# Searching crystals of space group Cmmm for a given minimum direct gap

I look among 9 crystals of space group Cmmm for one with a minimum direct gap of 3.34 eV, within 0.10 eV. Each candidate is calculated separately with rev-vdW-DF2 in VASP.

Here is the mean nearest-neighbour distance of each candidate, as known from previous calculations.

```
candidate  mean nearest-neighbour distance (Å)
AuBiCl4                                   2.68
AuBiF4                                    2.30
NbBO4                                     1.61
VBO4                                      1.73
SeSI4                                     2.77
SiCO4                                     1.64
BeCdH2F2                                  1.59
TiCl2F2                                   2.06
H                                         0.75
```

For crystals of space group Cmmm, a larger mean nearest-neighbour distance has mostly gone with a smaller minimum direct gap in earlier results, and this guides my choice.

1. I begin the search with NbBO4 and obtain 1.15 eV.
2. Too low. The next candidate should have a smaller mean nearest-neighbour distance, so I pick H (0.75 Å), which gives 8.68 eV.
3. By a straight line through the two latest results, the target should lie at a mean nearest-neighbour distance near 1.36 Å. The remaining crystal closest to this is BeCdH2F2 (1.59 Å). Its result is 3.31 eV.

This is the crystal I was after, which ends the search.